### The volume per atom of ZnHgTeSe (P3m1) as a function of biaxial strain in the (11-20) plane

The question here: at what biaxial strain in the (11-20) plane does the volume per atom of ZnHgTeSe (P3m1) reach 30.67 Å³, within 0.08 Å³? We answer it with PET-OMat-S calculations in UPET 0.3.1. Calculations can be done at -1.5, 0, +1.5 and +3 % and at no other settings.

We start at 0 % and get 30.08 Å³.

So far the result is too low. We know that stretching a crystal usually gives it more volume. That points us to +1.5 %, and this run gives 30.62 Å³. This is within the tolerance, and no further runs are needed.